The question for NaLaTi2O6 (I-42m) is at which biaxial strain in the (100) plane its mean nearest-neighbour distance reaches 2.026 Å, within 0.002 Å. We answer it with PBEsol calculations in CP2K 2026.2. The setup allows runs at -2.4, -1.2, 0, +1.2 and +2.4 % only, and nothing in between.

A first run at 0 % yields 2.059 Å.

Our current value was too high. Physics helps here: stretching a crystal usually moves its atoms apart. That fixes the side of the next setting, -2.4 %, and the run there gave 2.026 Å. That result falls inside the tolerance, and the search ends after two runs.